Calculations with LDA in VASP 6.6.1 are used, one candidate at a time, to find which of 11 point defects in crystals that contain phosphorus reaches a change in volume per atom of -2.6 %, allowing 0.1 %. Earlier calculations have already provided the distance to the site's neighbours of every candidate, summarised in the table that follows.

| candidate | crystal structure | defect | mean distance to neighbours (Å) |
|---|---|---|---|
| Al2InAsP2 | P3m1 | 25% Se | 2.57 |
| Ga4AsP3 | P-4m2 | Si-doped, cell of 32 atoms | 2.27 |
| GaAlP2 | P3m1 | C-doped, cell of 36 atoms | 2.01 |
| Ga6As5P | P3m1 | Si-doped, cell of 36 atoms | 2.35 |
| ZnCdPF | P-6m2 | Ge-doped, cell of 32 atoms | 2.46 |
| MgHfP2 | R-3m | Ge-doped, cell of 28 atoms | 2.67 |
| AlGa4P5 | R3m | 20% Si | 2.41 |
| GaInB2Sb2P2 | P3m1 | 16.7% Si | 2.23 |
| In2Pt10AsP | Pmmm | 10% Ga | 2.80 |
| AlGa5AsP5 | Pm | Ge-doped, cell of 24 atoms | 2.38 |
| Al2AsP | P3m1 | Zn-doped, cell of 36 atoms | 2.40 |

For point defects in crystals that contain phosphorus, earlier calculations indicate that where the distance to the site's neighbours is larger, the change in volume per atom is mostly larger as well. This trend steers the search.

The calculation for Al2InAsP2 with 25% Se, the first candidate, yields a change in volume per atom of 3.7 %. As the result is too high, the search moves to a smaller distance to the site's neighbours and takes GaInB2Sb2P2 with 16.7% Si (2.23 Å), which comes out at -1.0 %. That is too high, so a crystal with a smaller distance to the site's neighbours is chosen next: C-doped GaAlP2, whose distance to the site's neighbours is 2.01 Å. It gives -2.6 %. With this the result falls inside the tolerance, which identifies the crystal that was looked for.